## Finding the pressure that gives HgSO4 (F-43m) a target lattice parameter a

The task is to find the pressure at which HgSO4 (F-43m) has a lattice parameter a of 8.3968 Å, to within 0.0200 Å. The calculations use PBE in VASP 6.6.1. Keep in mind that runs are possible only at 0, 2, 4, 6 and 8 GPa.

At 0 GPa, the starting point, the result is 8.5052 Å. At this point the value is too high. Recall that pressure usually shortens the lattice parameters. Following this, we move to 4 GPa, which gives 8.3223 Å. A linear estimate from the last two runs puts the target near 2.4 GPa. We run at 2 GPa, the closest available setting, and get 8.4051 Å. Since this lies within the tolerance, we stop here.